# Finding the strain along [11-20] under uniaxial stress that gives Li3Bi (P6_3/mmc) a chosen minimum direct gap

Suppose we want the minimum direct gap of Li3Bi (P6_3/mmc) to be 1.516 eV, within 0.005 eV. At which strain along [11-20] under uniaxial stress does this happen? We find out through calculations with HSE06@PBE, run in GPAW 26.7.0. It is important to know that the atomic positions and cell shapes came from an earlier relaxation with PBEsol. Only 0, +0.8, +1.6 and +2.4 % are available as settings for the runs, and any answer must be chosen from among them.

At 0 %, the starting point of the search, the result is 1.552 eV. Since the first run sat at the edge of the available settings and its value was too high, all remaining candidates lie on one side. Of these, +1.6 % comes next, and it gives 1.483 eV.

The last two runs define a straight line that crosses the target at around +0.83 %. At +0.8 %, the closest setting to that, the result is 1.518 eV. This is close enough to 1.516 eV to count as a match, so no further runs are needed. In total we made three runs.